A worked search through crystals that contain zirconium for a given formation energy

Here it is shown how one of 11 crystals that contain zirconium can be found with a formation energy within 0.0500 eV/atom of -1.3489 eV/atom. Each calculation is made with rVV10 in the unnamed code and covers a single candidate. Earlier calculations have provided the mean nearest-neighbour distance of all candidates. They are collected in the following table.

| candidate | mean nearest-neighbour distance (Å) |
|---|---|
| Ba3ZrTi2O9 (Cmm2) | 2.131 |
| ZrTiSe2S2 (Cm) | 2.529 |
| ZrSnSeS3 (P3m1) | 2.628 |
| ZrSnTe4 (P-3m1) | 2.976 |
| Zr2Se3S (P-3m1) | 2.698 |
| ZrTiS6 (Pm) | 2.323 |
| ZrTe2 (Pa-3) | 2.960 |
| Zr2Hf3SeS9 (Cm) | 2.579 |
| ZrPtS4 (P2/m) | 2.489 |
| ZrTaTe4 (P2/m) | 2.864 |
| ZrWTe2S2 (P3m1) | 2.635 |

For crystals that contain zirconium, the mean nearest-neighbour distance and the formation energy have mostly risen together in earlier results: a larger mean nearest-neighbour distance went with a higher formation energy. The next candidate is chosen on this basis.

The calculation is first made for ZrSnSeS3, giving -1.0009 eV/atom. This result is too high, so a crystal with a smaller mean nearest-neighbour distance is chosen next: ZrTiSe2S2, whose mean nearest-neighbour distance is 2.529 Å. It gives -1.3650 eV/atom. The target, -1.3489 eV/atom, is met within the tolerance, so the search ends with this crystal after two runs.